The search here runs through 16 crystals of space group Cm that contain oxygen, looking for a Young's modulus of 109.1 GPa within 4.0 GPa. Each candidate is calculated in turn with SevenNet-l3i5, using SevenNet.

Each candidate's volume per atom has been calculated before, and the values are listed below.

```
candidate     volume per atom (Å³)
SnSiO3                       13.74
Hf5SN5O                      13.15
Mg2Zn2Cd2SO5                 15.07
MgZn6CdO8                    12.91
HfGeN2O                      16.04
ZrHfGe2O8                    13.07
Zn2GaIn3O8                   12.85
ZnSnO3                       13.22
MgZn2Cd2HgO6                 14.76
ZrSnPb2O6                    14.87
MgHfO3                       10.96
ScInO3                       13.06
TaNbAl2O8                    12.17
W3GeSn2O15                   12.71
Rb3KTa4O12                   17.05
Mg2SiSnO6                    12.12
```

Previous results offer a hint for crystals of space group Cm that contain oxygen: where the volume per atom is larger, the Young's modulus is mostly lower.

The first candidate is MgZn6CdO8, and its Young's modulus comes out as 97.2 GPa. To bring the value up, a crystal with a smaller volume per atom is chosen: Mg2SiSnO6, at 12.12 Å³. It gives 110.0 GPa. This is the crystal the search was looking for, found after two runs.